The aim is to identify the pressure for which In2Ni3Cu (P-6m2) exhibits a density of 9.80 g/cm³ within 0.04 g/cm³. The calculations employ PET-OMat-S as implemented in UPET. In the present work, only the settings 0, 3, 6 and 12 GPa were accessible to calculation.

The search starts at 0 GPa and returns 9.07 g/cm³.

The current value is too low. As pressure raises the density, the appropriate next setting is 3 GPa, for which the calculation returned 9.28 g/cm³.

From a linear estimate through the last two points, the target is expected near 10.4 GPa. We therefore run at 12 GPa, the closest available setting, and obtain 9.80 g/cm³.

The result agrees with the target of 9.80 g/cm³ within the tolerance, which concludes the search.